One at a time, candidates from 9 crystals of space group P3m1 that contain sulfur are calculated with PBEsol+D3 in SIESTA 5.4.2, until one shows a band gap of 1.025 eV within 0.060 eV.

The table below lists the mean nearest-neighbour distance of every candidate, taken from earlier calculations.

```
candidate	mean nearest-neighbour distance (Å)
MgZn3Se2S2	2.3674
Al4Te2SeS	2.5234
Al2CS	2.0379
MgZnCdS3	2.3881
NaLiS2	2.4449
CdHgSeS	2.5252
SnSeS	2.6469
Sn4Te3SeS4	2.7293
Zn4TeS3	2.3310
```

Among crystals of space group P3m1 that contain sulfur, a larger mean nearest-neighbour distance has mostly gone with a smaller band gap in earlier results, and the search uses this as a guide.

First, Al4Te2SeS is calculated. Its band gap is 0.734 eV. The result is below the target. The next candidate, NaLiS2, has a smaller mean nearest-neighbour distance of 2.4449 Å and gives 1.065 eV. With this result the target is met, and the search among the crystals is complete.